At what strain along [100] under uniaxial stress does the band gap of MgZn2O3 (C2/m) reach 3.57 eV, within 0.01 eV? Calculations with mBJ in VASP are used to answer this. The geometries were taken from an earlier relaxation with PBEsol. Only the settings -0.8, 0, +0.8 and +1.6 % may be used for the runs.

The first calculation, at 0 %, yields 3.65 eV. This is too high, and a single run cannot show which way to move, so a second run is made at +0.8 %. It gives 3.61 eV. A linear estimate from the last two results places the target near +1.60 %. The closest setting that can be used is +1.6 %, which yields 3.57 eV. That result lies within the tolerance, and the search is complete.